### Ag5Cl4F (I4/mmm): setting the mean nearest-neighbour distance by biaxial strain in the (100) plane

This entry tracks a search over biaxial strain in the (100) plane for Ag5Cl4F (I4/mmm). The target is a mean nearest-neighbour distance of 2.498 Å within 0.001 Å, and each run uses PBEsol in GPAW. Runs can be done at 0, +1, +2 and +3 % only.

Starting point 0 % yields 2.511 Å. With the starting run at the edge of the range and its value too high, all remaining candidates lie on one side. Result for +1 %: 2.504 Å.

Drawing a straight line through the two latest results puts the target at about +1.9 %, so +2 % is used as the nearest available setting. Result: 2.498 Å. That is within tolerance, so the search stops here.